We search 10 crystals of space group C2/m for a longitudinal speed of sound of 6.504 km/s, within 0.100 km/s, calculating one candidate after another with PET-OMat-S as implemented in UPET 0.3.1.

The candidates and their known mean atomic mass are as follows.

```
candidate  mean atomic mass (u)
NbMo5N6                    54.7
Nb2Mo3                     94.7
TaW2Si6                    79.7
Sc4AlGaN6                  30.0
Sr3Ir2S7                   72.6
Co4NiSi10                  38.4
Co5Pd3                     76.7
Ru2W3Si10                  69.0
TaV2WC4                    64.3
Zr3CN2                     52.3
```

Earlier results for crystals of space group C2/m show that those with a higher mean atomic mass mostly have a lower longitudinal speed of sound, which helps guide the choice here.

Our first calculation, for Zr3CN2, yields 7.894 km/s. The last result is too high, which points to a crystal with a higher mean atomic mass. For Ru2W3Si10, with 69.0 u, we get 6.498 km/s. This crystal fits the target of 6.504 km/s, which ends the search.